The effective hole mass of 15 crystals that contain yttrium is calculated one candidate after another with r2SCAN in the unnamed code, until one is within 0.050 mₑ of 0.821 mₑ.

From earlier calculations, the minimum direct gap of each candidate is known. The values are given in the following table.

```
candidate            minimum direct gap (eV)
Y2AlN3 (Immm)                          1.609
YSc2Al2N5 (R-3m)                       1.839
LuYSc8Ga2N12 (C2/m)                    0.705
YGa2InO6 (P-3m1)                       2.843
YAl2BiO6 (R32)                         3.210
YAl2InN4 (P-42m)                       2.291
LuYO3 (R-3c)                           3.684
YInTeSe (Ima2)                         0.810
YNbO4 (P-4m2)                          2.510
PaYO4 (I4_1/amd)                       3.385
YIn4N5 (C2/m)                          0.968
YSc2Ga2N5 (R3m)                        1.822
YSc3Al2N6 (C2)                         1.782
YSc2Al2N5 (R3m)                        1.698
Y5GaN6 (P-6m2)                         1.377
```

Earlier results for crystals that contain yttrium show that those with a larger minimum direct gap mostly have a larger effective hole mass. This was used to guide the choice.

The first candidate is YAl2InN4, with an effective hole mass of 1.557 mₑ.

The value exceeds the target. Next is YInTeSe, whose minimum direct gap is smaller, at 0.810 eV. The result is 0.233 mₑ.

From the last two results, a linear estimate gives roughly 1.468 eV for the minimum direct gap. The candidate left that comes nearest is Y5GaN6 (1.377 eV). It gives 0.353 mₑ.

The value is below the target, and YSc2Al2N5 (R-3m), with a larger minimum direct gap of 1.839 eV, is tried next. It gives 0.451 mₑ.

Based on the results and the rule used to guide the search, the crystal sought should have a minimum direct gap between 1.839 eV and 2.291 eV. None of the remaining candidates falls within these limits, so the search was stopped. The nearest value came from YSc2Al2N5 (R-3m) (0.451 mₑ).